Among 11 crystals of space group Pm, we look for one with an effective electron mass of 0.153 mₑ, to within 0.030 mₑ. Candidates are calculated one after another with PBE in Quantum ESPRESSO 7.5. The crystal structures had been relaxed with PBEsol before these calculations. From earlier calculations, the candidates have the following band gaps:

| candidate | band gap (eV) |
|---|---|
| Al4SeS3 | 1.79 |
| In4SeS3 | 0.73 |
| Cd4SeS3 | 0.95 |
| ZnCd3Se2S2 | 0.87 |
| ScAlN2 | 0.77 |
| La8Se3S3N4 | 1.00 |
| YAlN2 | 1.04 |
| La8Te3Se3N4 | 0.73 |
| Zn6Cd2TeSeS6 | 0.65 |
| ZrSi4GeN8 | 2.59 |
| Li6AsPO8 | 4.76 |

For crystals of space group Pm, earlier results link band gap and effective electron mass: where the band gap is larger, the effective electron mass is mostly larger. This trend guides the choice. First comes In4SeS3, whose effective electron mass is 0.226 mₑ. The result is too high. With a smaller band gap of 0.65 eV, Zn6Cd2TeSeS6 is next and gives 0.143 mₑ. That meets the tolerance. The search ends here after two runs.